## Control of the minimum direct gap of VCoSi (half-Heusler) by biaxial strain in the (001) plane

The target is a minimum direct gap of 0.88 eV ± 0.01 eV for VCoSi (half-Heusler). The required biaxial strain in the (001) plane is found from LDA runs in GPAW 26.7.0. Calculations are available only at 0, +1, +2 and +3 %.

The first run, at 0 %, gives 0.96 eV.
The first run, at an extreme setting, gave a value too high, so only settings on one side remain. +1 % is next and gives 0.88 eV.
This is within tolerance, and the search ends.